A mean nearest-neighbour distance of 2.9610 Å, within 0.0400 Å, is looked for among 9 crystals of space group C2/m. Candidates are calculated singly with rev-vdW-DF2 in VASP.

Known values of mean atomic mass for all candidates are given in the following table.

| candidate | mean atomic mass (u) |
|---|---|
| Ta2PdSe6 | 105 |
| ZrMo2O8 | 37 |
| MoCl3 | 51 |
| GePSe3 | 68 |
| Sb2Te2Se | 116 |
| GaInS2 | 62 |
| Sn2H2O | 51 |
| In3Te4 | 122 |
| CoCl2 | 43 |

Among crystals of space group C2/m, a higher mean atomic mass has mostly been found together with a larger mean nearest-neighbour distance in earlier results. The choice of the next candidate was guided by this.

The first candidate is CoCl2, for which 2.4054 Å is obtained. The result is below the target. Ta2PdSe6, whose mean atomic mass is higher (105 u), is calculated next, and 2.5432 Å is obtained. Too low a value is found, so the search moves to a higher mean atomic mass. For In3Te4, with 122 u, 2.9675 Å is obtained. The search is complete at this point. The crystal sought is this one, found after three runs.